The task was to find the pressure at which the Poisson's ratio of BaS (rock salt) reached 0.262, within 0.003. This was answered with calculations using PBEsol in Quantum ESPRESSO 7.5. Calculations were possible only at 0, 2, 4 and 6 GPa, so the search was restricted to these settings.

The search began with a run at 6 GPa and a result of 0.316.

The first result, obtained at the end of the available range, was too high. Only one direction was left to search, and 2 GPa was tried next. It gave 0.283.

Drawing a straight line through the last two results gave about -0.5 GPa for the target. The run at 0 GPa, the nearest possible setting, gave 0.261.

The search ended at 0 GPa, where the result of 0.261 met the target. It had taken three runs.